A minimum direct gap of 1.146 eV, within 0.040 eV, is wanted from one of 13 crystals of space group P3m1. Calculations with r2SCAN+rVV10 in VASP test the candidates one after another. The structures were relaxed beforehand with rVV10. The mean atomic mass of every candidate is known in advance. It is listed below.

\begin{tabular}{lr}
\hline
candidate & mean atomic mass (u) \\
\hline
WMoTe2S2 & 99.85 \\
WMo3Te6Se2 & 116.27 \\
ZrSnSeS3 & 64.18 \\
W4Te5S3 & 122.46 \\
ScGe2SbS5 & 52.48 \\
InGeSb3S7 & 64.76 \\
Zr2SeS3 & 59.60 \\
GeBiSb3Te7 & 128.34 \\
GeBi3SbTe7 & 142.88 \\
GeBi2Sb2Se7 & 107.24 \\
In3GeSbS7 & 63.61 \\
GeBi2Sb2Te7 & 135.61 \\
Pt2SeS3 & 94.22 \\
\hline
\end{tabular}

Earlier results for crystals of space group P3m1 link the two properties: a higher mean atomic mass usually means a smaller minimum direct gap. We use this to choose.

GeBi2Sb2Se7 is tried first. Its minimum direct gap is 0.313 eV. That is too low. So we take a crystal with a lower mean atomic mass: Zr2SeS3, at 59.60 u. It gives 1.346 eV. The last two results, joined by a straight line, point to a mean atomic mass of about 68.82 u. Nearest among the remaining crystals is InGeSb3S7, with 64.76 u. Its result is 0.707 eV. The value is too low. Next comes In3GeSbS7, whose mean atomic mass is lower, at 63.61 u. It gives 1.121 eV. So In3GeSbS7 is the answer, with 1.121 eV. In total, four runs were needed.